The question here is at which biaxial strain in the (001) plane the density of NbBiBr8 (C2/m) reaches 4.900 g/cm³, within 0.009 g/cm³, and we answer it with PET-OMat-S+D3(BJ) calculations in UPET 0.3.1. Runs are only possible at the following settings: -1.5, -0.75, 0, +0.75 and +1.5 %.

The first run, at +0.75 %, gives 4.764 g/cm³. Our current value is too low. Physics points the way here: stretching a crystal usually lowers its density. Following that, we moved to 0 % and obtained 4.807 g/cm³. The linear estimate from the last two runs is about -1.62 %. The closest setting we can use is -1.5 %, which yields 4.897 g/cm³. With that, the result sits within the tolerance of the target, and the search closes after three runs.